Using the unnamed code with PBE, the search determines the biaxial strain in the (001) plane at which the volume per atom of Si3Ge3N8 (Cc) equals 11.583 Å³, within a tolerance of 0.020 Å³. The available settings are -0.75, 0, +0.75 and +1.5 %, and runs at any other setting are not possible.

The first run, at 0 %, gives 11.709 Å³.

The value obtained so far is too high. Because stretching a crystal usually gives it more volume, the search moves to -0.75 %, which gives 11.587 Å³.

The value is close enough to the target, and the workflow ends the search at this point.